**Control of volume per atom in Zr2CN (P4/mmm) by strain along [001] under uniaxial stress**

At what strain along [001] under uniaxial stress does the volume per atom of Zr2CN (P4/mmm) reach 12.04 Å³, within 0.02 Å³? Calculations with PBEsol in VASP are used to answer this. Calculations are available only at -3, -1.5, 0, +1.5 and +3 %.

The search begins at 0 %, with a result of 12.28 Å³. Given that stretching a crystal usually gives it more volume and that the present value is too high, the next run uses -1.5 %. Its result is 12.16 Å³. From a linear estimate through the last two points, the target lies at about -3.0 %. The run at the nearest available setting, -3 %, gives 12.04 Å³. With this result inside the tolerance, the search is complete after three runs.